Among 12 crystals of three elements, the aim is one with an effective electron mass of 0.94 mₑ, give or take 0.03 mₑ. The effective electron mass is calculated with TM in VASP 6.6.1 for one candidate after another.

Earlier calculations already give the band gap of each candidate, as the table shows.

| candidate | band gap (eV) |
|---|---|
| ScIn2N3 (Immm) | 0.86 |
| LiInS2 (I-42d) | 2.43 |
| CsCdP (P4/nmm) | 0.48 |
| MgCN2 (R-3m) | 3.79 |
| KCdP (P4/nmm) | 0.73 |
| CaPbO3 (R-3) | 1.54 |
| RePbF6 (R-3m) | 1.57 |
| Li2SnTe3 (Imm2) | 0.62 |
| B2PN (P-4m2) | 0.38 |
| LuNbS4 (I4_1/a) | 0.75 |
| TiGeO3 (cubic perovskite) | 1.99 |
| RbCdP (P4/nmm) | 0.66 |

Guided by earlier results for crystals of three elements, the search relies on the finding that those with a larger band gap mostly show a larger effective electron mass.

Starting with TiGeO3, the calculation gives 0.28 mₑ. To bring the value up, a crystal with a larger band gap is chosen: MgCN2, at 3.79 eV. It gives 0.96 mₑ. This is the crystal the search was looking for, found after two runs.